Our task concerns Y2HfTiO7 (Cm). We look for the biaxial strain in the (010) plane at which its volume per atom is 15.416 Å³, within 0.020 Å³. The calculations use PBE and run in VASP 6.6.1. Only the following settings can be chosen for a run: -3, -2, -1 and 0 %.

The first run is at -2 %. It gives 15.532 Å³.

The current value is too high. Here the physics helps, since stretching a crystal usually gives it more volume. The next setting is therefore -3 %. It gives 15.418 Å³.

We have hit the target within the tolerance. The search is over.